## A target volume per atom among crystals of space group P2_1/m that contain oxygen

Task: find, among 12 crystals of space group P2_1/m that contain oxygen, a crystal whose volume per atom is 14.0 Å³ (tolerance 0.3 Å³). Method: PBE, program: unnamed code, one candidate per run. The table below gives the known mean atomic mass of each candidate.

| candidate | mean atomic mass (u) |
|---|---|
| BeGa2O4 | 30.35 |
| InAg2AuO2 | 93.25 |
| RbPH2O4 | 22.81 |
| MgZn2O3 | 33.84 |
| Y2O3 | 45.16 |
| Zr2N2O | 45.29 |
| WMoO6 | 46.97 |
| BeAl2O4 | 18.14 |
| NaBiO2 | 65.99 |
| CsPH2O4 | 28.74 |
| BeAlGaO4 | 24.24 |
| PbSeO3 | 66.83 |

Within crystals of space group P2_1/m that contain oxygen, earlier results show that candidates with a higher mean atomic mass mostly have a larger volume per atom. The next candidate is chosen accordingly. We start with PbSeO3. The result is 16.9 Å³. Too high. Next is a crystal with a lower mean atomic mass, namely WMoO6 (46.97 u), which gives 14.5 Å³. A line through the last two points meets the target at a mean atomic mass of about 42.83 u. Y2O3, with 45.16 u, lies closest and yields 13.9 Å³. The tolerance is met, and the search ends with this crystal.